Question: at which share of Pd replaced by Pt does the lattice parameter a of Pd2SiGe (Pmn2_1) reach 3.4517 Å, within 0.0100 Å? Answered by calculations with PBE in VASP 6.6.1. The admissible settings are 0, 37.5, 62.5, 75 and 100 %, and no others.

At 75 %, the first run gives 3.6259 Å.

Above the target, with no direction known from a single run. Run 2, at 62.5 %: 3.6159 Å.

The step helped but fell short. Going further, to 0 %, gives 3.4571 Å.

This is within the tolerance, and the search ends.

All runs described above are listed below in the order in which they were made.

```json
[
  {"share replaced (%)": 75, "a (Å)": 3.6259},
  {"share replaced (%)": 62.5, "a (Å)": 3.6159},
  {"share replaced (%)": 0, "a (Å)": 3.4571}
]
```